Calculations with PBEsol in the unnamed plane-wave code were run one candidate at a time to find which of 15 films that contain tellurium had a work function of 4.55 eV, within 0.08 eV.

We started from the mean nearest-neighbour distance of the candidates, which earlier calculations had already provided, as given below.

```
candidate             crystal structure                     film  mean nearest-neighbour distance (Å)
RhTe2(10-10)                  CdI2 type                   10.2 Å                                2.572
Pb3Te2S(100)                     I4/mmm                    6.7 Å                                2.976
Pd2Te3(10-10)                       R-3                    8.1 Å                                2.614
Sc9In7Tl2Te18(10-10)                  –  11 Å, Tl at the surface                                2.873
YbTe(001)                     rock salt                    9.3 Å                                3.034
In4Te3(10-11)                      R-3m                   11.1 Å                                2.985
Ba3Ca2Mo15Te15(0001)                  –  11 Å, Ca at the surface                                2.777
Nb2Te3(010)                        C2/m                    5.5 Å                                2.716
V2SbTeS(010)                     P2_1/m                   11.6 Å                                2.415
InPb4Te5(100)                    I4/mmm                    9.0 Å                                3.008
Ag6TeO6(11-20)                      R-3                    5.1 Å                                2.044
Ba3Sr2Mo15Te15(0001)                  –  11 Å, Sr at the surface                                2.784
Cu2GeTeS2(100)                     Imm2                    5.9 Å                                2.274
CrTe(11-20)                   NiAs type                    6.1 Å                                2.677
Gd10Y5Au3Te12(001)                    –   9 Å, Gd at the surface                                2.929
```

Previous results for films that contain tellurium pointed to a smaller work function in those with a larger mean nearest-neighbour distance, and this served as the guide for the search. The calculation for the first candidate, InPb4Te5(100), gave 4.06 eV. That was too low, so a crystal with a smaller mean nearest-neighbour distance came next: Ba3Sr2Mo15Te15(0001), whose mean nearest-neighbour distance was 2.784 Å. It gave 3.47 eV. Against expectation from the rule of thumb, the value for Ba3Sr2Mo15Te15(0001) moved away from the target, so other factors besides mean nearest-neighbour distance played a part. The search was continued. Since the value was too low, the next candidate had a smaller mean nearest-neighbour distance. This was Cu2GeTeS2(100), with a mean nearest-neighbour distance of 2.274 Å, and it gave 5.25 eV. From the last two results, a linear estimate pointed to a mean nearest-neighbour distance of about 2.475 Å. Among the remaining candidates, V2SbTeS(010) was closest, with 2.415 Å, and its result was 4.57 eV. With this result close enough to 4.55 eV, the search among the crystals was complete.